r2SCAN calculations in the unnamed code are run on 10 films that contain oxygen, one at a time, until one shows an ionisation energy of 2.696 eV within 0.100 eV.

Each candidate's band gap is already available from earlier calculations, as shown here.

| candidate | crystal structure | film | band gap (eV) |
|---|---|---|---|
| Pb3O4(100) | Pbam | 13.6 Å | 1.6 |
| MgGeO3(10-11) | R-3 | 12.3 Å | 3.2 |
| MgZn3O4(010) | Cm | 4.9 Å | 2.3 |
| CuScO2(11-20) | P6_3/mmc | 8.0 Å | 2.5 |
| SiO2(110) | rutile | 11.9 Å | 4.9 |
| SrZrO2(11-20) | R3m | 5.4 Å | 0.2 |
| InCuO2(11-20) | P3m1 | 3.5 Å | 1.0 |
| TaInO4(001) | P2/c | 10.3 Å | 3.3 |
| Mg2SnO4(100) | Pbam | 13.0 Å | 2.3 |
| Al2In2S5O(100) | C2 | 9.1 Å | 1.3 |

In earlier results on films that contain oxygen, the ionisation energy was mostly higher for those with a larger band gap. This trend guides the choice. TaInO4(001) is calculated first and gives 7.022 eV. Since the value exceeds the target, we pick InCuO2(11-20), with a smaller band gap of 1.0 eV. Its result is 5.057 eV. The result lies above the target. A crystal with a smaller band gap comes next, SrZrO2(11-20) (0.2 eV), and gives 2.702 eV. This crystal is the one that was looked for, so the search ends after three runs.